For AlIr (CsCl type), the lattice parameter a should reach 2.976 Å, within 0.001 Å. The pressure needed is found with r2SCAN in GPAW. Calculations are available only at 0, 1.5, 3 and 6 GPa.

At 0 GPa, the first run gives 2.998 Å. The value so far is too high. Since pressure usually shortens the lattice parameters, the next setting is 1.5 GPa, which gives 2.993 Å. A linear estimate from the last two runs puts the target near 6.6 GPa. The closest available setting is 6 GPa, which gives 2.976 Å. That is close enough to 2.976 Å. The search needed three runs in all.